# Tuning the isotopically pure lattice thermal conductivity at 300 K of GaAl3N4 (P-43m) by pressure

To find the pressure that gives GaAl3N4 (P-43m) an isotopically pure lattice thermal conductivity at 300 K of 174.0 W/(m K) (within 3.0 W/(m K)), we ran a series of r2SCAN calculations in VASP 6.6.1. Only the settings 0, 5, 10 and 20 GPa can be used here, so any value in between has to be judged from these runs.

We start at 0 GPa. This gives 134.2 W/(m K). We began at the edge of the range of settings, and the value fell short. The search can only continue on the remaining side, and the next candidate is 10 GPa, giving 173.3 W/(m K). This falls inside the tolerance, so no further runs are needed. In total the search took two runs.